Searching crystals that contain magnesium for a wanted band gap

The goal is to find, among 8 crystals that contain magnesium, one with a band gap of 1.37 eV to within 0.08 eV. We compute the band gap candidate by candidate, using LDA in VASP 6.6.1. These calculations start from structures relaxed earlier with another method, namely r2SCAN.

Each candidate comes with a known mean atomic mass:

```
candidate     structure  mean atomic mass (u)
Ba2MgSO6          Fm-3m                    43
MgBiSbO6         P4_2nm                    50
Mg3Sn          P6_3/mmc                    48
MgCN2              R-3m                    16
CaMg2ZnCd2S6         Cm                    48
MgHgTe2             R3m                   120
MgNb2S4            Pnnm                    48
Mg2Pt            I4/mcm                    81
```

Because earlier results for crystals that contain magnesium show a higher mean atomic mass mostly paired with a smaller band gap, the mean atomic mass guides which candidate to try.

1. The first candidate is MgBiSbO6, and it gives 0.21 eV.
2. This undershoots. The search turns to MgCN2, whose mean atomic mass is lower at 16 u. The result is 3.65 eV.
3. Taking a straight line through the last two results, the target lands at a mean atomic mass near 39 u, so we try Ba2MgSO6, at 43 u, and get 1.37 eV.

Here we have it: this crystal is the one we wanted.